For ZnSe (zinc blende), I need the biaxial strain in the (001) plane that brings the volume per atom to 22.944 Å³, within 0.030 Å³. The runs use Stillinger-Weber in LAMMPS. Only 0, +0.8, +1.6 and +2.4 % can be computed, so I stay with those.

I begin with 0 % and get 22.773 Å³.

Current result: too low. Because stretching a crystal usually gives it more volume, the next setting is +0.8 %. It gives 22.951 Å³. That is within the tolerance, so I stop here.